### Finding the pressure that gives Ti2NbMo3N6 (P3m1) the wanted density

What we want is the pressure at which Ti2NbMo3N6 (P3m1) has a density of 7.843 g/cm³, give or take 0.009 g/cm³. To find it, we run r2SCAN calculations in the unnamed code. The runs available to us cover 0, 2.5, 5 and 7.5 GPa, and nothing in between.

Starting with 0 GPa, the result is 7.788 g/cm³. We are too low at this point. The physics helps here: pressure raises the density. So we move to 2.5 GPa, and that gives 7.847 g/cm³. Here the result is inside the tolerance, and the search is done after two runs. Between the runs, an interpolation puts exactly 7.843 g/cm³ at about 2.33 GPa.